Ge2Sn3C (I-4m2): adjusting strain along [110] under uniaxial stress to reach a wanted volume per atom

To see at which strain along [110] under uniaxial stress Ge2Sn3C (I-4m2) attains a volume per atom of 23.861 Å³, within 0.020 Å³, we run a sequence of calculations with PET-OMAD-S in UPET. We should keep in mind that runs can only be made at the following settings: 0, +1.5, +3 and +4.5 %.

The first calculation is done at 0 %. It gives 23.757 Å³. The value so far is too low. Since stretching a crystal usually gives it more volume, the next setting should lie on the side this indicates, and so we take +3 %, which gives 23.978 Å³.

A linear estimate from the last two runs puts the target at roughly +1.4 %. The nearest setting is +1.5 %, which gives 23.863 Å³. That lies within the tolerance of the target, so the search ends here.

In order of execution, the runs discussed so far are summarised below.

<table>
<tr><th>strain (%)</th><th>volume per atom (Å³)</th></tr>
<tr><td>0</td><td>23.757</td></tr>
<tr><td>3</td><td>23.978</td></tr>
<tr><td>1.5</td><td>23.863</td></tr>
</table>